Selecting among crystals that contain tungsten by mean nearest-neighbour distance

Among 9 crystals that contain tungsten, one with a mean nearest-neighbour distance of 1.9536 Å, within 0.0300 Å, is sought. Calculations use PBEsol in GPAW 26.7.0, one candidate per run. The table gives the known mean atomic mass of every candidate.

```
candidate,structure,mean atomic mass (u)
MnFeW4B4,P4/m,89
TiWGe2,P4mm,94
TaNbW2,P4/mmm,160
WS,WC type,108
TiW4,C2/m,157
W2B,I4/mcm,126
TaW3Si5,Cm,97
WMoO6,P4/n,47
ZrWO5,Pmn2_1,51
```

Earlier results for crystals that contain tungsten mostly pair a higher mean atomic mass with a larger mean nearest-neighbour distance. The next candidate is chosen on that basis. The first candidate is WMoO6, with a mean nearest-neighbour distance of 1.8050 Å. The value is too low. ZrWO5, whose mean atomic mass is higher at 51 u, gives 1.8882 Å. The result is below target. Next is MnFeW4B4, with a higher mean atomic mass of 89 u, giving 2.1264 Å. Search closed without a match after three runs. The results so far and the search rule indicate that the wanted crystal should have a mean atomic mass between 51 u and 89 u. None of the untried candidates falls in that interval. Closest result: ZrWO5, at 1.8882 Å.